To find which of 8 crystals of space group I4_1/amd has a density of 2.969 g/cm³ within 0.200 g/cm³, I calculated the candidates one by one using the unnamed code at the PBE level.

Below, each candidate is listed with its mean atomic mass, which is already known.

```
candidate  mean atomic mass (u)
KC4                       17.43
Be2Si                     15.37
Sc                        44.96
BeRh2                     71.61
BiVO4                     53.99
Cu                        63.55
Al                        26.98
Y2P                       69.60
```

The choice was guided by earlier results for crystals of space group I4_1/amd, in which a higher mean atomic mass mostly came with a higher density.

I began with Al, which gave 2.566 g/cm³.

As the result was below the target, the next candidate needed a higher mean atomic mass. Sc, with 44.96 u, gave 3.015 g/cm³.

This crystal is the one that was sought, and the search ended after two runs.